Calculations with LDA in CP2K determine at which biaxial strain in the (0001) plane the density of states near the Fermi level of Si4SnC (P3m1) reaches 0.216 states/eV per atom within 0.004 states/eV per atom. All crystal structures were relaxed beforehand with r2SCAN. Runs exist for -1.6, -0.8, 0 and +1.6 % and for no other setting.

The calculation at 0 % comes first and gives 0.187 states/eV per atom. The value is too low. Since a single run gives no direction, a second run follows at -0.8 %, giving 0.215 states/eV per atom. This meets the target within tolerance, which ends the search.